Among crystals that contain zinc: a crystal with a specified transverse speed of sound

Calculations with PBEsol in VASP are run on one candidate at a time to find which of 13 crystals that contain zinc has a transverse speed of sound of 2.541 km/s, within 0.100 km/s. The table sets out the mean nearest-neighbour distance of every candidate, as known from earlier calculations.

| candidate | structure | mean nearest-neighbour distance (Å) |
|---|---|---|
| Zn6Te5Se | Cm | 2.55 |
| Mg2ZnCdS3O | Pm | 2.18 |
| MgSc4ZnO8 | F-43m | 2.04 |
| Mg4ZnO5 | I4/mmm | 2.10 |
| Zn3BeTe4 | P-43m | 2.52 |
| Zn2GeSnAs4 | I-4 | 2.46 |
| Zn2InCuS4 | I-42m | 2.31 |
| Mg3ZnTeSe2S | Amm2 | 2.52 |
| ZnAlPS | R3m | 2.31 |
| Zn2AsH | P4/mmm | 2.14 |
| YZnPb | half-Heusler | 2.88 |
| ZnCdTe2 | P-4m2 | 2.68 |
| Zn3CdTe4 | P-43m | 2.66 |

The choice is guided by earlier results for crystals that contain zinc: where the mean nearest-neighbour distance is larger, the transverse speed of sound is mostly lower.

First comes ZnAlPS. Its transverse speed of sound is 3.526 km/s. Too high, so the search moves to a larger mean nearest-neighbour distance and takes Zn6Te5Se, with 2.55 Å. The result is 2.083 km/s. The straight line through the two latest results meets the target at a mean nearest-neighbour distance near 2.47 Å. The next candidate, Zn2GeSnAs4 (2.46 Å), returns 2.542 km/s. Close enough to 2.541 km/s, so this crystal is the one looked for.